### Finding the biaxial strain in the (001) plane that gives ZnSe (zinc blende) a chosen mean nearest-neighbour distance

This search concerns ZnSe (zinc blende). We want its mean nearest-neighbour distance to come to 2.459 Å, within 0.002 Å, by choosing the biaxial strain in the (001) plane. Each setting is calculated with PBEsol in Quantum ESPRESSO. Only a fixed set of settings is available. These are -3, -1.5, 0, +1.5 and +3 %.

We start at 0 %. The result is 2.438 Å. The result so far is too low. We know that stretching a crystal usually moves its atoms apart. So the next run uses +1.5 %. It gives 2.448 Å. A linear estimate from the last two runs points to about +3.2 %. We take the nearest setting, +3 %. The result is 2.458 Å. This value is close enough to the target. No further runs are needed.